**Searching crystals of two elements for a target mean nearest-neighbour distance**

The question is which of 12 crystals of two elements has a mean nearest-neighbour distance of 1.86 Å, within 0.03 Å. The mean nearest-neighbour distance is calculated with PET-OMat-S+D3(BJ) in UPET, one candidate at a time. Known values of mean atomic mass for the candidates are as follows.

```
candidate  structure  mean atomic mass (u)
ZnS         wurtzite                  48.7
RbCl       rock salt                  60.5
SnBr4          P-43m                  87.7
SnS2          P6_3mc                  60.9
Te5Se             C2                 119.5
GaTe           P-6m2                  98.7
InS             C2/m                  73.4
SiC             P3m1                  20.0
ZrCl4           P2/c                  46.6
Sb2Se3          Pnma                  96.1
ZrO2        P4_2/mnm                  41.1
NbAs          I4_1md                  83.9
```

Earlier results for crystals of two elements show that those with a higher mean atomic mass mostly have a larger mean nearest-neighbour distance, and this guides the choice of candidates.

First, ZrCl4 is calculated, giving a mean nearest-neighbour distance of 2.39 Å. This is too high, so a crystal with a lower mean atomic mass is next: SiC, with 20.0 u. It gives 1.88 Å. This is the crystal that matches 1.86 Å, found after two runs.